# Searching crystals of space group I-4 for a given maximum zone-centre phonon frequency without LO shift

Which of 12 crystals of space group I-4 has a maximum zone-centre phonon frequency without LO shift of 879.3 cm⁻¹, within 30.0 cm⁻¹? We calculate the maximum zone-centre phonon frequency without LO shift with PBEsol in VASP 6.6.1, one candidate at a time.

The following table lists the mean atomic mass of each candidate, which is known beforehand.

| candidate | mean atomic mass (u) |
|---|---|
| GeSnSe4 | 84.5 |
| HfSi5N8 | 30.8 |
| BaLiAgGeSe4 | 80.1 |
| Si5SnN8 | 26.5 |
| BeTeO4 | 33.4 |
| LiAgB2Te4 | 80.9 |
| SiPbO4 | 49.9 |
| Si9Ge | 32.5 |
| ZnIn2Se4 | 87.3 |
| In2HgS4 | 79.8 |
| ZrSnSe4 | 87.6 |
| AlGaAg2Se4 | 78.5 |

The choice of the next candidate follows a trend seen in earlier results for crystals of space group I-4: a higher mean atomic mass mostly comes with a lower maximum zone-centre phonon frequency without LO shift.

The search starts with LiAgB2Te4. Its maximum zone-centre phonon frequency without LO shift is 539.8 cm⁻¹. We are below the target and move to SiPbO4, whose mean atomic mass of 49.9 u is lower. This gives 891.4 cm⁻¹. This is the crystal the search looks for, and the search ends after two runs.